## Search over number of layers for a wanted ionisation energy in WS2 (P6_3/mmc)

At which number of layers does the ionisation energy of WS2 (P6_3/mmc) reach 5.42 eV, within 0.02 eV? Answered by optB88-vdW calculations in CP2K 2026.2. The settings are limited to 1, 2, 3 and 4 layers.

Start at 2 layers, giving 5.52 eV. Too high. A second run at 1 layer shows which way to go. It gives 5.92 eV. The last step moved away from the target, so 3 layers, on the other side, is tried. It gives 5.42 eV. This lies within tolerance. No further runs are needed.